My goal was a density of 5.856 g/cm³ for In2BSb3 (Imm2), within 0.004 g/cm³, by adjusting the strain along [001] under uniaxial stress. I did the calculations in CP2K at the PBE+D3(BJ) level. Of all the settings, only -2.4, -1.2, 0, +1.2 and +2.4 % are open to me for runs.

At 0 %, the first result was 5.877 g/cm³.

The value so far was too high. Since stretching a crystal usually lowers its density, I knew which side to go to, and the next run at +1.2 % gave 5.854 g/cm³.

Close enough to the target, so I stopped here.

Exactly 5.856 g/cm³ should be reached near +1.10 %, interpolating between the results.